The question for this entry: at which pressure does the mean nearest-neighbour distance of ZnSi2GeN4 (I-4) reach 1.865 Å, within 0.001 Å? We answer it with PBE calculations in CP2K. Only 0, 1.5, 3 and 6 GPa are available as settings for a run.

At 1.5 GPa the result is 1.870 Å. The value so far is too high. Since pressure usually brings the atoms closer together, the next setting to try is 6 GPa, which gives 1.856 Å.

A linear estimate from the last two runs points to about 3.1 GPa. We run at the closest available setting, 3 GPa, and get 1.865 Å. That meets the target of 1.865 Å within the tolerance, so no further runs are needed.